### The shear strain between [100] and [001] at which K3Ta2NbO9 (P4/mmm) reaches a target minimum direct gap

We search for the shear strain between [100] and [001] that sets the minimum direct gap of K3Ta2NbO9 (P4/mmm) to 2.11 eV within 0.01 eV. Each run uses PBE in VASP 6.6.1. We used structures relaxed previously with PBEsol. Calculations are available only at 0, +2.25, +4.5 and +6.75 %.

We begin with 0 %, which gives 2.15 eV. The opening run, at an extreme setting, returns too high a value. This leaves settings on one side only. With +4.5 %, the result is 2.03 eV. Fitting a straight line to the last two points gives roughly +1.5 %. The nearest setting we can use is +2.25 %. It returns 2.11 eV. The target, 2.11 eV, is thus met within the tolerance. In total the search took three runs.